Here we have 11 crystals that contain nitrogen, and we want the one whose band gap is 0.30 eV, within 0.06 eV. We'll compute band gap candidate by candidate with PBE in SIESTA. The geometries come from an earlier relaxation with r2SCAN. We already have the mean atomic mass for every candidate, listed below.

| candidate | mean atomic mass (u) |
|---|---|
| ScAlN2 (P3m1) | 25 |
| Ta3Nb5N8 (P3m1) | 70 |
| Y3Sc2AlN6 (Cm) | 39 |
| Sc4InBN6 (P3m1) | 32 |
| HfGe5N8 (I-4) | 47 |
| YSc2BN4 (I4/mmm) | 31 |
| NbN (I4_1md) | 53 |
| RuWCN (P3m1) | 78 |
| Hf4TiC2N3 (R3m) | 83 |
| Si5PbN8 (R-3m) | 33 |
| Sc3AlInN5 (Cmcm) | 35 |

So to pick the next candidate, we lean on what earlier results show for crystals that contain nitrogen: those with a higher mean atomic mass mostly have a smaller band gap.

1. First up is Sc4InBN6: 0.98 eV.
2. Since the result is above the target, we pick HfGe5N8 with its higher mean atomic mass of 47 u. That gives 1.49 eV.
3. So HfGe5N8 took us further from the target, even though mean atomic mass said otherwise. Mean atomic mass is only a rough guide, and the search continues. Since the result is above the target, we pick RuWCN with its higher mean atomic mass of 78 u. That gives 0.00 eV.
4. Fitting a straight line through the last two results, we'd want a mean atomic mass of roughly 72 u. Ta3Nb5N8 comes closest among the rest at 70 u. It gives 0.00 eV.
5. Too low. Next is NbN, whose mean atomic mass is lower at 53 u, and it gives 0.30 eV.

So the search stops here: this crystal is the one, found after five runs.